We search 11 crystals of three elements for a minimum direct gap of 3.07 eV, within 0.10 eV. Candidates are calculated one by one with PBEsol in GPAW. Before these calculations, each structure was relaxed with PBE.

The mean atomic mass of every candidate is known in advance. It is listed below.

```
candidate,structure,mean atomic mass (u)
Li3VO4,Pmn2_1,17.0
ZrPdSn,half-Heusler,105.5
Mn2SO,R-3m,39.5
YAgO2,P6_3/mmc,57.2
ZrTi3O8,Cm,30.2
Rb4SeS4,P-43m,61.0
MgCd3S4,Amm2,61.2
HfSi2O6,C2/c,36.7
WPbO4,I4_1/a,75.8
AlCuO2,R-3m,30.6
LuAlSe3,C2/m,87.8
```

Earlier results for crystals of three elements link the two properties: a higher mean atomic mass usually means a smaller minimum direct gap. We use this to choose. We start with MgCd3S4, which gives 1.31 eV. This lies below the target. We move to a lower mean atomic mass and pick ZrTi3O8 (30.2 u). It gives 2.94 eV. That is too low. So we take a crystal with a lower mean atomic mass: Li3VO4, at 17.0 u. It gives 3.96 eV. This search found nothing. The target was 3.07 eV. Read with the search rule, the results so far put the mean atomic mass of the wanted crystal between 17.0 u and 30.2 u. No remaining candidate has a mean atomic mass in that range. The nearest result was 2.94 eV, for ZrTi3O8.